The aim is to find the pressure at which the maximum zone-centre phonon frequency without LO shift of Cs2SiF6 (Fm-3m) reaches 736.6 cm⁻¹, within 1.0 cm⁻¹. Calculations with PBEsol in GPAW are used to answer this. The choice is limited to 0, 2.5, 5 and 10 GPa, because runs were possible only at these settings.

At 0 GPa, the first calculation gives 711.7 cm⁻¹. With the first run at the limit of the range and its value too low, only the settings on the far side were left to try. 5 GPa came next and gave 727.0 cm⁻¹.

A linear estimate based on the last two runs points to about 8.1 GPa. We therefore run at 10 GPa, the closest available setting, and obtain 736.9 cm⁻¹. This meets the target within the tolerance, which ended the search.

The following table gives every run from this section in the order of calculation.

```
pressure (GPa)  max. phonon at Γ, no LO shift (cm⁻¹)
0                                              711.7
5                                              727.0
10                                             736.9
```